At what share of Ga replaced by Al does Ga2CdSe4 (I-4) reach a density of 4.935 g/cm³, to within 0.040 g/cm³? Calculations with PBEsol in VASP 6.6.1 can settle this. For this one, runs can be done at 0, 25, 50, 75 and 100 % and nowhere in between.

The first run, at 75 %, gives 4.727 g/cm³. Too low, but a single run doesn't show the trend. A second run at 100 % gives 4.522 g/cm³.

A straight line through the last two runs reaches the target at about 50 %. The nearest available setting is 50 %, which gives 4.932 g/cm³. The result is within the tolerance around the target, which ends the search after three runs.